Finding the strain along [1-100] under uniaxial stress that gives SiC (P3m1) a chosen mean nearest-neighbour distance

At which strain along [1-100] under uniaxial stress does the mean nearest-neighbour distance of SiC (P3m1) come to 1.8917 Å, within 0.0010 Å? Calculations with PBEsol in VASP answer this. Runs are available only at the following settings: -2, -1, 0, +1 and +2 %.

The first calculation is done at 0 % and comes out at 1.8861 Å.

At this point the value is too low. We know that stretching a crystal usually moves its atoms apart. Following that, the next choice is +1 %, and the result is 1.8894 Å.

From a straight line through the two latest results, the target should be reached at roughly +1.7 %. At +2 %, the nearest setting available, the result is 1.8922 Å.

That is within the tolerance, so the search ends here.